My aim was to find the biaxial strain in the (001) plane for which the mean nearest-neighbour distance of PdSe2 (Pa-3) comes to 2.5143 Å with an accuracy of 0.0020 Å. I did this with rVV10 in the unnamed code. Only 0, +1.5, +3 and +4.5 % could be used as settings in my runs.

My first run, at +4.5 %, gave 2.4950 Å.

Since I had started at one end of the range and the result was too low, I could only move in one direction. I chose +1.5 % next, and it gave 2.5135 Å.

That is close enough to the target of 2.5143 Å, and the search ended after two runs.